The task is to find, among 11 gallium vacancies in crystals that contain sulfur, a crystal with a defect formation energy of 2.132 eV, give or take 0.100 eV. We compute the candidates one by one with PET-OMat-S in UPET.

Here is the outward shift of the neighbours of each candidate, taken from earlier calculations.

| candidate | crystal structure | defect | mean outward shift of neighbours (Å) |
|---|---|---|---|
| GaS | – | Ga vacancy, sheet, cell of 35 atoms | -0.30 |
| Ga2SeS | – | Ga vacancy (next to 1 Ga and 3 Se), sheet, cell of 35 atoms | -0.32 |
| Ga4In2SeS5 | – | Ga vacancy (site 3 of 4), sheet, cell of 35 atoms | -0.68 |
| Ga2CdS4 | I-4 | Ga vacancy (site 2 of 2), cell of 34 atoms | -0.04 |
| MnGa2S4 | I-4 | Ga vacancy (site 1 of 2), cell of 34 atoms | 0.05 |
| ZnGaPS | R3m | Ga vacancy, cell of 27 atoms | -0.08 |
| Ga2TeS2 | I4_1md | Ga vacancy, cell of 29 atoms | -0.27 |
| Ga2S3 | Cc | Ga vacancy (site 1 of 2), cell of 29 atoms | -0.30 |
| LiGa2CuS4 | I-42m | Ga vacancy, cell of 31 atoms | -0.10 |
| Ga2SeS2 | I4_1md | Ga vacancy, cell of 39 atoms | -0.30 |
| Ga2CS | R3m | Ga vacancy (3-fold site), cell of 27 atoms | 0.27 |

Earlier results for gallium vacancies in crystals that contain sulfur show that a larger outward shift of the neighbours mostly goes with a higher defect formation energy. This guides the choice.

For the Ga vacancy in Ga2TeS2, the first candidate, the defect formation energy is 2.526 eV. This is too high, so we pick a crystal with a smaller outward shift of the neighbours: the Ga vacancy in Ga2SeS, at -0.32 Å. It gives 2.076 eV. This is the crystal we wanted. We stop here.